The lattice parameter a of AlIn5N6 (P31m) depends on the share of In replaced by Ga. The setting at which it reaches 5.4708 Å, within 0.0300 Å, is located here by calculations with MACE-MPA-0+D3(BJ) in MACE. Only the settings 0, 40, 60, 80 and 100 % are accessible to calculation.

At 0 %, the starting point, the result is 6.0291 Å. The first run used a setting at one end of the available range, and its result was too high. Only settings on one side therefore remain, and the next run uses 60 %, which gives 5.6830 Å. According to a straight line through the last two points, the target lies at about 97 %. Of the available settings, 100 % is nearest. It yields 5.4872 Å. This value lies within the tolerance, so no further runs are needed.